The aim is to find the biaxial strain in the (0001) plane that brings the band gap of NaRhO2 (R-3m) to 1.207 eV with a tolerance of 0.008 eV. Calculations are carried out at the PBE level in ABINIT. The crystal structures had previously been relaxed with PBEsol. Runs are available exclusively at -0.75, 0, +0.75 and +1.5 %, and no intermediate settings were examined.

A first run is performed at 0 % and gives 1.276 eV. With the result too high and only one point available, the trend cannot be inferred, so we also calculate at +1.5 %, obtaining 1.142 eV.

A straight line through the last two runs reaches the target at approximately +0.77 %. The nearest available setting, +0.75 %, gives 1.211 eV. This value meets the target within the tolerance, and no further calculations are required.